Lu2Ge2O5 (P-3m1): pressure required for a target minimum direct gap

At which pressure does the minimum direct gap of Lu2Ge2O5 (P-3m1) come to 0.736 eV, within 0.010 eV? This is determined with PBEsol in CP2K. Calculations are available only at 0, 2, 4 and 8 GPa.

A first run at 0 GPa gives 0.866 eV. With the first run at an end of the range and its value too high, the remaining candidates all lie on one side. 4 GPa comes next and yields 0.687 eV.

A straight line through the last two runs reaches the target at about 2.9 GPa. The nearest available setting, 2 GPa, gives 0.738 eV. This is within tolerance of the target, and the search ends.

All runs described above are listed below in the order in which they were performed.

```
pressure (GPa)  minimum direct gap (eV)
0                                 0.866
4                                 0.687
2                                 0.738
```